## Which pressure gives HfO2 (P2_1/c) the wanted density

Finding the pressure at which the density of HfO2 (P2_1/c) is 10.7 g/cm³, within 0.1 g/cm³, took several PBE calculations in SIESTA, which I describe below. Runs are possible only at 0, 3, 6 and 12 GPa, so that is the set of settings to choose from.

The first run, at 0 GPa, gave 9.9 g/cm³. Since the value was too low and pressure raises the density, the sensible next step was 3 GPa. It gave 10.0 g/cm³. Since the last step helped but did not go far enough, I pushed on to 12 GPa, where the result was 10.6 g/cm³. Since this lies within the tolerance, the search was complete after three runs.